## Matching a chosen Debye temperature among crystals that contain chlorine: a worked exercise

The task is to find, among 9 crystals that contain chlorine, a crystal with a Debye temperature of 205 K, within 7 K. The Debye temperature is computed for one candidate after another, using PET-MAD-S 1.6 in UPET. Earlier calculations give the volume per atom of each candidate. The table below lists these values.

```
candidate            volume per atom (Å³)
KHCl2 (I4/mcm)                      23.46
Cs2ScAgCl6 (P4/mmm)                 29.65
Na5LiBr2Cl4 (C2)                    22.60
Rb2CdI2Cl2 (I4/mmm)                 36.27
Tl2BrCl (R-3m)                      35.22
NaLi2Sc3N3Cl3 (Cm)                  14.80
CsRbClF (P4/mmm)                    34.27
KClF2 (R-3m)                        17.29
TlCl (Cmcm)                         30.78
```

Earlier results give us a guide for crystals that contain chlorine. In them, the volume per atom and the Debye temperature mostly move in opposite directions. So a larger volume per atom points to a lower Debye temperature.

First we take KClF2. Its Debye temperature is 229 K. The result exceeds the target. The next candidate should have a larger volume per atom. We take Na5LiBr2Cl4, whose volume per atom is 22.60 Å³, and obtain 279 K. With Na5LiBr2Cl4, the search took a step backwards. The volume per atom is evidently not the only influence. We keep searching. We are above the target. We therefore move to a larger volume per atom. The candidate Cs2ScAgCl6 has 29.65 Å³ and gives 202 K. The value matches the target within the tolerance. This crystal is the one sought, found after three runs.